### Finding the biaxial strain in the (0001) plane that gives BaSrTi2O6 (R3m) a target mean nearest-neighbour distance

For BaSrTi2O6 (R3m) we ask which biaxial strain in the (0001) plane gives a mean nearest-neighbour distance of 2.0501 Å within 0.0006 Å. The answer comes from a series of PBEsol calculations carried out in the unnamed code. The available settings are -2, -1, 0, +1 and +2 %, and no others can be used for a run.

The starting run at 0 % comes out at 2.0573 Å. The value is above the target, but one run does not show the direction. So we try +2 %, which gives 2.0499 Å. Since this lies within the tolerance, we stop here.